The question for Cu2AuI3 (P3m1) is at which strain along [11-20] under uniaxial stress its mean nearest-neighbour distance reaches 2.585 Å, within 0.001 Å. We answer it with PBEsol calculations in VASP. Only the settings -2.4, -1.2, 0, +1.2 and +2.4 % are available for runs.

A first run at 0 % yields 2.591 Å. Our current value was too high. Physics helps here: stretching a crystal usually moves its atoms apart. That fixes the side of the next setting, -2.4 %, and the run there gave 2.585 Å. That result falls inside the tolerance, and the search ends after two runs.